Among 11 crystals of space group R-3m, the aim is to find one with a longitudinal speed of sound of 5.54 km/s, within 0.10 km/s. The longitudinal speed of sound is calculated with SevenNet-0 in SevenNet, one candidate at a time. For each candidate, earlier calculations provide the volume per atom. They are summarised below.

| candidate | volume per atom (Å³) |
|---|---|
| Zr2CO | 12.748 |
| Zr2NO | 12.272 |
| Eu2TeSe | 32.329 |
| Rb2PbSeSO6 | 19.174 |
| Ba2IN | 32.397 |
| Al4Ni2IrRu | 12.942 |
| GdScTe2 | 27.857 |
| Sn2SeS | 26.430 |
| ScAuO2 | 14.255 |
| LiBiTe2 | 29.792 |
| Pb2SeS | 28.571 |

Earlier results for crystals of space group R-3m show that the volume per atom and the longitudinal speed of sound mostly move in opposite directions. This trend guides the choice of candidates. The search starts with Pb2SeS, which gives 3.11 km/s. Too low a value calls for a smaller volume per atom. The candidate ScAuO2, with 14.255 Å³, is calculated next and gives 4.74 km/s. This result is too low. A crystal with a smaller volume per atom is taken next. This is Zr2NO, with a volume per atom of 12.272 Å³, and it gives 6.09 km/s. Fitting a straight line through the last two results points to a volume per atom of about 13.080 Å³. Al4Ni2IrRu is the closest candidate left, at 12.942 Å³, and gives 5.58 km/s. This crystal meets the target of 5.54 km/s within the tolerance. Four runs were needed in total.